Which of 10 films with (010) faces has an ionisation energy of 6.0 eV, within 0.1 eV? The ionisation energy is calculated for one candidate at a time, with LDA in Quantum ESPRESSO.

The band gap of each candidate is known from earlier calculations. The table below lists them.

```
candidate        crystal structure    film  band gap (eV)
Li3Zn2SbO6(010)               C2/m   4.5 Å            2.3
KNO3(010)                     Pnma  10.6 Å            2.4
Sc2AlIn3N6(010)               C2/m  14.3 Å            0.6
Zn3SeS2(010)                    Cc  11.4 Å            2.1
Pb2SeS(010)                   C2/m   8.4 Å            1.0
MgZn2S3(010)                    Cc  11.5 Å            2.6
La2S3(010)                    Pnma   8.2 Å            1.6
Sc2TiSiO7(010)                  Cm  12.9 Å            3.8
LaYO3(010)                  P2_1/m   5.6 Å            2.5
SiGeN2O(010)                    Cc  11.2 Å            2.4
```

Known trend for films with (010) faces: band gap and ionisation energy mostly rise together. The choice of candidates follows this.

The search starts with Sc2TiSiO7(010), which gives 6.6 eV. That is too high. Next comes a crystal with a smaller band gap: MgZn2S3(010), at 2.6 eV. It gives 6.2 eV. The two latest results on a straight line point to a band gap near 2.0 eV. Of the remaining crystals, Zn3SeS2(010) is closest, with 2.1 eV. It gives 6.0 eV. This is the crystal the search was for. The search ends.